Using rev-vdW-DF2 in VASP 6.6.1, we search for the pressure at which the density of ZnSiN2 (P-6m2) equals 4.420 g/cm³, give or take 0.020 g/cm³. Calculations are available only at 0, 2, 4 and 8 GPa, so the answer has to be one of these settings.

We begin at 0 GPa and obtain 4.180 g/cm³. The value so far is too low. Since pressure raises the density, the next setting to try is 4 GPa, which gives 4.410 g/cm³. Since this is within the tolerance of the target value, the search is complete after two runs.